We searched for the share of Cu replaced by Zn that gave SrCu5 (P6/mmm) a lattice parameter c of 4.20 Å, within 0.01 Å. The calculations used r2SCAN in the unnamed code. Runs were possible only at 0, 40, 60, 80 and 100 %.

The first run was at 0 %. It gave 3.96 Å. The first run had used the setting at one end of the range. Its result was too low. Only settings on one side were left. The next was 60 %. It gave 4.05 Å.

The direction was right and the step too short. So we tried 80 %, further on. The value was 4.17 Å. Still short of the target, but in the right direction. We continued to 100 %, which gave 4.20 Å. That met the tolerance. The search was over after four runs.